Target: a volume per atom of 16.018 Å³ for La2CrO6 (I-42m), within 0.010 Å³. To get there, the biaxial strain in the (001) plane is changed and each run is calculated in UPET 0.3.1 with PET-OMat-S. Calculations are limited to -1.5, -1, -0.5 and 0 %.

Run 1, at −0.5 %, yields 15.931 Å³.
Current value too low. As stretching a crystal usually gives it more volume, 0 % is the setting to try now. It gives 16.012 Å³.
Close enough to 16.018 Å³. Stopped after two runs.